This search aimed to find the pressure that brings the lattice parameter c of ZrNbV2Si4 (Pmm2) to 4.57 Å, within 0.01 Å. All runs used MACE-MPA-0 in MACE. The possible settings were 0, 4, 8 and 12 GPa, and runs were restricted to these.

The search began at 0 GPa. The result was 4.72 Å. Because pressure usually shortens the lattice parameters and the last result was too high, the next setting followed directly: 8 GPa. Its run gave 4.61 Å. From a linear estimate through the last two runs, the target lay at about 10.9 GPa. We ran the nearest available setting, 12 GPa, and got 4.57 Å. That result met the target of 4.57 Å, and no further runs were made.